### The Fermi velocity across crystals that contain tin and the crystal closest to a target

Out of 12 crystals that contain tin, we want the one with a Fermi velocity of 10.3 ×10⁵ m/s, within 0.4 ×10⁵ m/s. Candidates are calculated in turn with PBE, using the unnamed code. Earlier calculations provide the volume per atom for every candidate, listed in the following table.

| candidate | structure | volume per atom (Å³) |
|---|---|---|
| SnPb | I-4m2 | 30.99 |
| LiNi2Sn | Heusler | 13.56 |
| CoNiSn2 | Pmm2 | 16.77 |
| InSn | Cmme | 27.95 |
| CoSn | NiAs type | 17.52 |
| GaSn | R-3m | 24.14 |
| AlSn | C2/m | 23.32 |
| VNi2Sn | Heusler | 13.84 |
| NiSnC | half-Heusler | 14.55 |
| GeSn2C | Pmm2 | 22.65 |
| SnTeS | R3m | 28.48 |
| PdPtSn2 | P-3m1 | 20.82 |

Among crystals that contain tin, a larger volume per atom has mostly gone with a higher Fermi velocity in earlier results. That guides which candidate we try.

1. The first candidate is CoNiSn2, and its Fermi velocity comes out as 3.0 ×10⁵ m/s.
2. Too low, which points to a larger volume per atom. InSn, at 27.95 Å³, gives 10.1 ×10⁵ m/s.

The search stops with this crystal, since it is the one we were looking for.